Runs with PBEsol in CP2K 2026.2 are used to find the pressure at which NbInS4 (Cmmm) reaches a volume per atom of 21.5 Å³. A deviation of up to 0.1 Å³ is accepted. Calculations can be done for 0, 2, 4, 6 and 8 GPa and for no other setting.

At 4 GPa, the first run yields 21.1 Å³. The value so far is too low. We know that pressure lowers the volume per atom. This points to 2 GPa as the next setting. It gives 21.5 Å³. This is within the tolerance of the target, 21.5 Å³. The search ends here, after two runs.